This search looks for a crystal among 13 films with (110) faces whose electron affinity comes to 2.18 eV, to within 0.10 eV. Each is calculated in turn with PBE in GPAW. Geometry came from a prior LDA relaxation. Band gap of the candidates, from earlier calculations:

| candidate | crystal structure | film | band gap (eV) |
|---|---|---|---|
| CaF2(110) | fluorite | 20.7 Å | 5.7 |
| In3SbP2(110) | – | 12 Å, Sb at the surface | 0.4 |
| In3AsP2(110) | – | 12 Å, As at the surface | 1.1 |
| In4Se3(110) | Pnnm | 9.3 Å | 0.2 |
| CdO(110) | zinc blende | 14.2 Å | 0.3 |
| InP(110) | – | 12 Å, P at the surface | 1.2 |
| ZrSnS4(110) | Imma | 7.6 Å | 1.0 |
| SiO2(110) | C222_1 | 12.9 Å | 2.3 |
| CsTl2Cl3(110) | – | 8 Å, Tl at the surface | 2.3 |
| ZnSnP2(110) | I-42d | 7.9 Å | 0.7 |
| ZnSnSb2(110) | I-42d | 4.4 Å | 0.5 |
| MgO(110) | zinc blende | 9.6 Å | 3.0 |
| CsAg2Cl3(110) | – | 8 Å, Ag at the surface | 0.7 |

The choice follows a trend seen before in films with (110) faces. A larger band gap there mostly means a smaller electron affinity.

Starting with In4Se3(110), the electron affinity comes out as 4.26 eV. This is too high, so a crystal with a larger band gap comes next: CsTl2Cl3(110), whose band gap is 2.3 eV. It gives 3.70 eV. Result too high. Next candidate MgO(110), band gap 3.0 eV, larger than before. Result 2.48 eV. The result is above target, so CaF2(110), with a larger band gap of 5.7 eV, is next. It gives 0.92 eV. Search closed without a match. From the results so far and the selection rule, the wanted crystal should have a band gap between 3.0 eV and 5.7 eV, but none of the untried candidates falls in that range. Closest result: 2.48 eV for MgO(110).